**Screening crystals that contain chlorine to match a target volume per atom**

Which of 9 crystals that contain chlorine had a volume per atom of 17.4 Å³, within 0.5 Å³? To find out, we calculated the volume per atom of one candidate at a time, using PBE in VASP 6.6.1.

The mean atomic mass of each candidate was known beforehand and is listed below.

```
candidate           mean atomic mass (u)
Na2YAuCl6 (Fm-3m)                     54
LiYNCl (R3m)                          36
K2HfCl6 (Fm-3m)                       52
LaY3Cl12 (P-6)                        52
LiAuCl2 (R-3m)                        69
LiAgCl2 (R-3m)                        46
Mg2AsCl (R-3m)                        40
Cs2CuAsCl6 (Fm-3m)                    62
LiCuCl2 (R-3m)                        35
```

Among crystals that contain chlorine, a higher mean atomic mass had mostly gone together with a larger volume per atom in earlier results. This pattern helped us decide which candidate to try.

The first candidate was LiAgCl2, and its volume per atom came out as 19.8 Å³.

The result was above the target. We therefore picked Mg2AsCl, with a lower mean atomic mass of 40 u, and got 22.0 Å³.

The result for Mg2AsCl moved away from the target, against the rule of thumb. So the mean atomic mass was not all that mattered. We continued the search. Since the value was too high, the next candidate needed a lower mean atomic mass. We took LiCuCl2 (35 u), which gave 17.1 Å³.

The value lay within the tolerance, so this crystal was the one, and the search was complete after three runs.